Goal for RbBr (rock salt): find the share of Rb replaced by Ag at which its lattice parameter a reaches 6.078 Å, within 0.060 Å. We calculate this with PBEsol in Quantum ESPRESSO. The available settings are limited to 0, 25, 50, 75 and 100 %, and the answer must be sought among these.

The first run, at 25 %, gives 6.561 Å. Too high so far. To see which direction helps, a second run at 50 %: 6.265 Å. Going by a linear estimate, about 66 %. The nearest setting is 75 %, giving 5.964 Å. The target of 6.078 Å falls between the results for 50 % and 75 %, two neighbouring settings, but neither is within the tolerance. The closest is 75 %, at 5.964 Å. A straight line between the two results reaches 6.078 Å at about 66 %.